# Searching over the thickness of a film with (0001) faces for a wanted density of states near the Fermi level of Hf (hcp)

We vary the thickness of a film with (0001) faces for Hf (hcp). The goal is a density of states near the Fermi level of 1.01 states/eV per atom, within 0.02 states/eV per atom. The calculations use WC in Quantum ESPRESSO. The atomic positions and cells had already been relaxed with PBE. The calculations can be done only at 7.6, 12.6, 17.7 and 22.7 Å.

We start at 17.7 Å. The result is 1.06 states/eV per atom.
The value is too high. To find the direction, we try 7.6 Å. This gives 1.79 states/eV per atom.
The direction was wrong. We switch to the other side with 22.7 Å. This gives 1.02 states/eV per atom.
The result agrees with 1.01 states/eV per atom within the tolerance. The search ends after three runs.

All runs just described are gathered in the table below. Read it from top to bottom to follow the order of the work.

\begin{tabular}{lr}
\hline
thickness (Å) & DOS within 0.2 eV of the Fermi level (states/eV per atom) \\
\hline
17.7 & 1.06 \\
7.6 & 1.79 \\
22.7 & 1.02 \\
\hline
\end{tabular}